Question: which of the 13 crystals that contain aluminium reaches a longitudinal speed of sound of 6.4 km/s, within 0.1 km/s? It is answered by calculating one candidate at a time with PBEsol in Quantum ESPRESSO 7.5.

Already available for every candidate is its mean atomic mass:

```
candidate,mean atomic mass (u)
Ba2SrAl3Si3H3 (R3),44
AlRu (P2_13),64
AlIn2AsP2 (I-4m2),66
Al2CoRu (P4/mmm),53
Li4Al4SiGe3 (P-43m),32
Al4As3P (R3m),45
Al2NiCu (Heusler),44
TiAlCu2 (Heusler),50
Al3BiAs2 (Imm2),73
Y2ScAlN4 (R-3m),38
Al4GaInP6 (C222),40
Sc2AlN3 (Cmc2_1),26
ScAlIn2N4 (R3m),45
```

Since earlier results for crystals that contain aluminium mostly pair a higher mean atomic mass with a lower longitudinal speed of sound, this trend directs the search.

1. First comes Sc2AlN3. Its longitudinal speed of sound is 8.5 km/s.
2. That is too high, so a crystal with a higher mean atomic mass comes next: Al2CoRu, with a mean atomic mass of 53 u. It gives 7.2 km/s.
3. From the last two results, a linear estimate points to a mean atomic mass of about 70 u. Of the remaining crystals, Al3BiAs2, at 73 u, is nearest. It gives 4.7 km/s.
4. Next comes AlRu, whose mean atomic mass of 64 u is nearest to 59 u, where a straight line through the last two results reaches the target. It gives 6.4 km/s.

That matches the target of 6.4 km/s, and the search stops after four runs.